### A longitudinal speed of sound to order: picking from crystals that contain gallium

Among 9 crystals that contain gallium, we look for one whose longitudinal speed of sound is 5.2 km/s, give or take 0.1 km/s, using r2SCAN+SOC in the unnamed code to calculate one candidate after another. Earlier calculations give the mean nearest-neighbour distance of each candidate, as listed below.

| candidate | structure | mean nearest-neighbour distance (Å) |
|---|---|---|
| GaInSbAs | R3m | 2.55 |
| GaInBiAs | R3m | 2.58 |
| GaIn3N4 | Pm | 2.05 |
| Ga3In2As5 | C2 | 2.49 |
| Ga7Sb3As4 | R3 | 2.50 |
| Ga7Sb3P4 | R3 | 2.43 |
| Ga3In2Sb5 | C2 | 2.70 |
| Ga4SbAsP2 | R3m | 2.41 |
| Ga4PN3 | P-43m | 2.03 |

Within crystals that contain gallium, earlier results link a larger mean nearest-neighbour distance to a lower longitudinal speed of sound in most cases. That link steers the choice.

For Ga3In2As5, the first candidate, the result is 4.6 km/s. The value is below the target, so the next choice is Ga4SbAsP2, with a smaller mean nearest-neighbour distance of 2.41 Å, and it gives 5.2 km/s. This time the value, 5.2 km/s for Ga4SbAsP2, lies within tolerance, so the search stops after two runs.